# Reaching a wanted density in NbWCN (P3m1) by adjusting the pressure

For NbWCN (P3m1), we look for the pressure that brings the density to 11.48 g/cm³, allowing a deviation of 0.02 g/cm³, and we do so by running SevenNet-0 calculations in SevenNet 0.13.0. In answering this, we are restricted to the settings at which a run can be made, namely 0, 3, 6, 9 and 12 GPa.

We begin at 6 GPa, where the calculation yields 11.61 g/cm³. To correct a value that is too high, we use the fact that pressure raises the density. It points to 3 GPa as the next setting, for which we find 11.49 g/cm³. The result therefore lies close enough to the target of 11.48 g/cm³, and we stop after two runs.